This search runs through 12 crystals of four elements, one calculation at a time, until one has a formation energy of -1.444 eV/atom, within 0.100 eV/atom. All calculations use WC in SIESTA. The mean atomic mass needs no new calculation, since it is known for every candidate. Here it is.

```
candidate    structure  mean atomic mass (u)
Zr3HfSi3Ge          Pm                    76
Sc4AlGa3N8          Cm                    33
Ga2In2AsP3        Pmm2                    67
TiAlWC          P6_3mc                    68
Ta2Au2P3Cl3       Amm2                    96
Ba4TiSnO8         C2/m                    60
Al3FeNi3Ag        P4mm                    53
HfTiCN            C2/m                    63
ScGaCu2O4        P-3m1                    38
ScAlGa2O6           R3                    31
TaWTe3S             Pm                   130
TaMnAlCo         F-43m                    80
```

Earlier results for crystals of four elements show that those with a higher mean atomic mass mostly have a higher formation energy as well. This trend guides the choice among the candidates.

The first candidate is Al3FeNi3Ag, whose formation energy comes out at -0.366 eV/atom.

This is too high, so the next candidate should have a lower mean atomic mass: Sc4AlGa3N8, with 33 u. It gives -1.456 eV/atom.

The value now falls within the accepted range around the target, so this is the crystal the search was after.